**Candidates among crystals of space group P3m1 for a specified minimum optical phonon frequency**

Using PET-OMAD-S in UPET, I calculate the minimum optical phonon frequency of one candidate at a time, looking among 15 crystals of space group P3m1 for a value of 23.01 cm⁻¹ within 3.00 cm⁻¹. Known bulk moduli from earlier calculations, one per candidate:

| candidate | bulk modulus (GPa) |
|---|---|
| ZrTaWC3 | 294 |
| Al3CuPt | 120 |
| Mg3Zn3TeS5 | 58 |
| HfTiTaN3 | 281 |
| GaIn2Te2Se | 47 |
| GaInSbN | 68 |
| HfTiVN3 | 261 |
| Ga3In3As2N4 | 104 |
| TiNb2Mo3N6 | 322 |
| GaIn4As3N8 | 124 |
| Ga2InP3 | 72 |
| SiSn2Pb | 42 |
| SiGe7 | 68 |
| Cd2TeSe | 44 |
| MgCd2TeS2 | 49 |

Earlier results for crystals of space group P3m1 show that those with a higher bulk modulus mostly have a higher minimum optical phonon frequency. I use this to guide the choice.

The search begins with TiNb2Mo3N6, with a minimum optical phonon frequency of 90.53 cm⁻¹.

The result is above the target. Next is GaIn4As3N8, whose bulk modulus is lower at 124 GPa. It gives 33.68 cm⁻¹.

A straight line through the last two results puts the target at a bulk modulus of about 87 GPa. Of those left, Ga2InP3 comes nearest (72 GPa), and it gives 50.46 cm⁻¹.

Against the rule of thumb, Ga2InP3 moved the value away from the target. The bulk modulus does not decide everything. Since the result is above the target, we pick SiSn2Pb, with a lower bulk modulus of 42 GPa. Result: 21.59 cm⁻¹.

It matches the target of 23.01 cm⁻¹, and I stop after four runs.